A search for a given change in volume per atom among point defects in crystals that contain mercury

Using VASP with r2SCAN+rVV10, candidates from 8 point defects in crystals that contain mercury are calculated one by one until the change in volume per atom matches -8.027 % within 0.300 %.

Earlier calculations give the distance to the site's neighbours of each candidate, listed in the table below.

| candidate | crystal structure | defect | mean distance to neighbours (Å) |
|---|---|---|---|
| HgCN2 | P2_1/c | 25% Zn | 2.066 |
| ZnHg3Te4 | P-4m2 | 16.7% Cu | 2.548 |
| HgCdSe2 | P-4m2 | 25% Bi | 2.831 |
| Cd4HgTe5 | R3m | Sb-doped, cell of 30 atoms | 3.051 |
| Cd3HgTe4 | R3m | Cl-doped, cell of 32 atoms | 2.878 |
| HgSe | P3_221 | Mn-doped, cell of 24 atoms | 2.532 |
| ZnCdHgS3 | C2 | Ga-doped, cell of 24 atoms | 2.318 |
| HgAl2Se4 | C2 | 25% Sn, +3% biaxial strain in the (110) plane | 2.690 |

Among point defects in crystals that contain mercury, earlier results show that a larger distance to the site's neighbours mostly goes with a larger change in volume per atom. We use this to choose the next candidate. Starting with Sb-doped Cd4HgTe5, the result is 1.564 %. Since the result is too high, we pick a crystal with a smaller distance to the site's neighbours, namely Ga-doped ZnCdHgS3 (2.318 Å), and get -0.302 %. With the value above the target, HgCN2 with 25% Zn is chosen for its smaller distance to the site's neighbours of 2.066 Å. It yields -7.827 %. This crystal matches the target of -8.027 % within the tolerance, so it is the one we were looking for.